A search among crystals of space group P-1 for a chosen mean nearest-neighbour distance

I sought, among 13 crystals of space group P-1, a crystal with a mean nearest-neighbour distance of 2.036 Å within 0.040 Å. The mean nearest-neighbour distance was computed with SevenNet-l3i5 in SevenNet, one candidate at a time. To guide the search, I use the mean atomic mass, which is known for all candidates and given below.

| candidate | mean atomic mass (u) |
|---|---|
| TaW12Mo | 177 |
| V2CdP4O14 | 27 |
| Bi3AsO7 | 74 |
| Hf2SiSnO8 | 53 |
| Cd2CoNiSb8 | 110 |
| V2HgP4O14 | 31 |
| HfSi2SnO8 | 40 |
| ZrHfSn2O8 | 53 |
| ZrHfGe2O8 | 45 |
| KInBP2HO9 | 25 |
| HfTi2VO8 | 38 |
| Al2SnO5 | 32 |
| NaLiSc4Au2O8 | 46 |

To choose among the candidates, I rely on a trend seen in earlier results for crystals of space group P-1: where the mean atomic mass is higher, the mean nearest-neighbour distance is mostly larger as well.

A first calculation, for ZrHfGe2O8, gives 1.941 Å. The result is below the target. Moving to a higher mean atomic mass, I took Hf2SiSnO8, at 53 u, which gives 1.922 Å. Contrary to expectation, Hf2SiSnO8 moves the result away from the target. The mean atomic mass is thus only a partial guide, but I keep to the search. As the value is too low, I went on to Cd2CoNiSb8, whose mean atomic mass of 110 u is higher. The calculation gives 2.604 Å. As the value is too high, I went on to Bi3AsO7, whose mean atomic mass of 74 u is lower. The calculation gives 2.018 Å. This crystal is the one sought, and four runs were enough to find it.